PBE+D3 calculations in VASP locate the thickness of a film with (110) faces that gives Rb2Se (antifluorite) an electron affinity of 1.801 eV, within 0.002 eV. These calculations use structures previously relaxed with r2SCAN. We can run calculations only at 5.7, 11.5, 17.2 and 23 Å.

The search begins at 23 Å, which gives 1.807 eV. The search opens at the extreme end of the range, and the result there is too high. That leaves settings on one side only. We run 11.5 Å next and obtain 1.769 eV.

The target lies between the results at 11.5 Å and 23 Å, so the next run uses 17.2 Å, between them. It gives 1.802 eV. That meets the target of 1.801 eV within the tolerance, and the search stops.